The question for this entry: which of 10 crystals that contain titanium has a mean nearest-neighbour distance of 2.7022 Å, within 0.0300 Å? We calculate the mean nearest-neighbour distance with MACE-MPA-0 in MACE, one candidate at a time.

We have the mean atomic mass for all candidates in hand. Here it is.

| candidate | mean atomic mass (u) |
|---|---|
| Ti3Zn (Cu3Au type) | 52 |
| ZrTiSn2O6 (P4/mmm) | 47 |
| TiTaO4 (R-3m) | 49 |
| Na2TiO3 (C2/c) | 24 |
| Sc2TiPbO6 (R32) | 44 |
| SrTiO3 (R-3) | 37 |
| HfTi3N4 (C2/m) | 47 |
| ZrTiWN3 (P3m1) | 61 |
| HfTiGeO6 (P3m1) | 44 |
| TiNbRu2 (Heusler) | 86 |

For crystals that contain titanium, earlier results show a mean nearest-neighbour distance that is mostly larger where the mean atomic mass is higher. We let this guide which candidate to try.

First up is SrTiO3, with a result of 2.0053 Å. Since we fell short, we look for a higher mean atomic mass. TiNbRu2, at 86 u, gives 2.7073 Å. This is close enough to the target of 2.7022 Å, and the search ends with this crystal after two runs.